## Pressure needed for the target density of NbRu (P4/mmm)

At which pressure does the density of NbRu (P4/mmm) come to 10.35 g/cm³, within 0.02 g/cm³? We answer this with PBE calculations in VASP. Runs are possible only at 0, 3, 6 and 12 GPa.

The first run, at 0 GPa, gives 10.10 g/cm³. So far the result is too low, and pressure raises the density. The search therefore moves to 6 GPa, giving 10.35 g/cm³. That lies within tolerance of the target of 10.35 g/cm³. The search ends after two runs.